The aim here is to find the biaxial strain in the (0001) plane at which the volume per atom of NiCl2 (R-3m) reaches 18.0 Å³, to within 0.1 Å³. This was done with calculations using vdW-DF-C09 in SIESTA. Because the available runs cover just -3, -2, -1 and 0 %, the question can only be answered to the resolution of these settings.

A first run was made at 0 %, and the result is 18.7 Å³.

It is known that stretching a crystal usually gives it more volume. As the result up to this point was too high, this pointed towards −2 %, which gave 18.3 Å³.

The last two runs, joined by a straight line, point to about −3.5 %. At −3 %, the closest setting to that, the value is 18.0 Å³.

This lies close enough to the target of 18.0 Å³, and the search was therefore stopped after three runs.

The following table brings together all of the runs, listed in the order they were completed.

| strain (%) | volume per atom (Å³) |
|---|---|
| 0 | 18.7 |
| −2 | 18.3 |
| −3 | 18.0 |